**A wanted Young's modulus among crystals that contain gallium**

Which of 12 crystals that contain gallium has a Young's modulus of 57.44 GPa, within 6.00 GPa? The Young's modulus is calculated with SevenNet-0+D3(BJ) in SevenNet 0.13.0, one candidate at a time. From previous calculations, the formation energies of the candidates are:

| candidate | formation energy (eV/atom) |
|---|---|
| AlGa3In2P6 (P3m1) | -0.3282 |
| Ga2In3Sb5 (C2) | -0.0521 |
| Ga2SeS (P-6m2) | -0.6444 |
| TaNbGa2O8 (P2) | -2.4182 |
| Ga5As4P (R3m) | -0.3268 |
| MgZnGa4O8 (F-43m) | -2.0611 |
| Y2AlGaO6 (R3) | -3.1066 |
| ScGaIn2O6 (R-3) | -2.2039 |
| GaInN2 (P3m1) | -0.2473 |
| ZnGa2Se2S2 (Cmm2) | -0.7259 |
| Ga4SbAsP2 (Pmm2) | -0.2840 |
| Ga7InSe7S (P3m1) | -0.5791 |

For crystals that contain gallium, earlier results suggest that formation energy and Young's modulus move in opposite directions: a higher formation energy usually means a lower Young's modulus. This is how the candidates are chosen. The search begins with Y2AlGaO6, whose Young's modulus is 200.33 GPa. That is above the target, so the next candidate has a higher formation energy: ZnGa2Se2S2, at -0.7259 eV/atom. It gives 59.45 GPa. The result is within the tolerance. This is the crystal we were searching for.